Finding the share of Ga replaced by In at which GaAlP2 (R3m) reaches a target lattice parameter c

The lattice parameter c of GaAlP2 (R3m) should come to 19.41 Å, within 0.04 Å. Calculations in UPET with PET-MAD-S 1.6 show at which share of Ga replaced by In this happens. Runs are possible only at 0, 33.3, 66.7 and 100 %.

Starting at 0 %, the calculation returns 18.93 Å. The opening run takes an extreme setting. Its value comes out too low, so only the settings on one side stay in play. Next is 33.3 %, which gives 19.16 Å. A straight line through the last two results puts the target at roughly 69 %. At 66.7 %, the nearest setting available, the value is 19.42 Å. The value falls within the tolerance. No further run is needed.